Searching crystals of space group P3m1 for a chosen volume per atom

To find which of 15 crystals of space group P3m1 reached a volume per atom of 23.40 Å³, within 0.70 Å³, candidates were calculated singly with LDA in CP2K 2026.2.

Before the search, the mean atomic mass was on hand for all candidates:

```
candidate,mean atomic mass (u)
Si4SnC5,29
GaIn2Se2S2,74
Bi2SbTe3,154
In2SbN,91
Si3Sn,51
GaB3Sb2N2,47
Ti2SiPbO8,38
MgHg3S2O2,90
ScAl2InN4,34
Ge2SnC3,50
Cd4TeSe3,102
GaInS2,62
InBAs2,69
In2BN3,47
In3SbAs2,103
```

Among crystals of space group P3m1, a higher mean atomic mass had mostly gone together with a larger volume per atom in earlier results. The search made use of this. The search began with InBAs2, which gave 19.81 Å³. Too low, and the search moved to a higher mean atomic mass, choosing MgHg3S2O2 (90 u), which gave 19.40 Å³. MgHg3S2O2 went against the rule of thumb and moved the result away from the target. Other factors besides the mean atomic mass were at work, and the search continued. Since the value was below the target, In3SbAs2 was tried next, with a higher mean atomic mass of 103 u. The result was 29.63 Å³. Fitting a straight line to the two latest results gave a mean atomic mass of about 95 u. The nearest remaining candidate, In2SbN with 91 u, yielded 23.09 Å³. With that result, the search had found its crystal after four runs.